Problem: determine the biaxial strain in the (0001) plane that gives MoS2 (P6_3/mmc) a mean nearest-neighbour distance of 2.403 Å ± 0.002 Å. Method: PET-MAD-S 1.6+D3(BJ), as run in UPET. Only the settings 0, +1.2, +2.4 and +3.6 % can be computed.

At +1.2 %, the starting point, the result is 2.415 Å.

Result so far: too high. Physical basis for the next step: stretching a crystal usually moves its atoms apart. Next setting: 0 %, giving 2.404 Å.

The target is reached within the tolerance after two runs, and the search ends here.